Which of the 8 lead-doped crystals has a substitution energy of 2.132 eV, within 0.300 eV, is found by calculating candidates in turn with HSE06 in the unnamed code.

From earlier calculations, the distance to the site's neighbours of every candidate is known. The values are:

```
candidate      crystal structure                      defect  mean distance to neighbours (Å)
TiAl                      P4/mmm  Pb-doped, cell of 32 atoms                           2.9255
TaAl3                     I4/mmm  Pb-doped, cell of 36 atoms                           2.8958
MgO2                        Pa-3  Pb-doped, cell of 48 atoms                           2.4308
TaNO                        C2/m  Pb-doped, cell of 48 atoms                           2.2622
CaF2                    fluorite  Pb-doped, cell of 48 atoms                           2.5030
SrTiO3                    I4/mcm  Pb-doped, cell of 40 atoms                           2.0926
Ti2Al2Cu2PtIr              P-4m2  Pb-doped, cell of 32 atoms                           2.7834
ZnGeAs2                    I-42d  Pb-doped, cell of 40 atoms                           2.6630
```

In earlier results for lead-doped crystals, the distance to the site's neighbours and the substitution energy mostly move in opposite directions: a larger distance to the site's neighbours, a lower substitution energy. This trend guides the search among the candidates.

1. Pb-doped TiAl is calculated first and gives 0.921 eV.
2. To raise the result, Pb-doped Ti2Al2Cu2PtIr is taken next, with a smaller distance to the site's neighbours of 2.7834 Å. It gives 2.000 eV.

The result is within the tolerance, so this is the crystal that was looked for.